For AlP (zinc blende), a mean nearest-neighbour distance of 2.361 Å is wanted, within 0.001 Å. The biaxial strain in the (110) plane that gives it is found from PBEsol calculations in VASP. Available settings: -1, -0.5, 0, +0.5 and +1 %. No other settings can be run.

At 0 %, a first value of 2.369 Å is obtained. The present value is too high. The side to search is set by a known relation: stretching a crystal usually moves its atoms apart. Accordingly -1 % is used. It yields 2.354 Å.

The target is placed at about -0.53 % by a straight line through the last two runs. The run at -0.5 %, the nearest setting, gives 2.361 Å. With this, the tolerance is met after three runs. No further runs are made.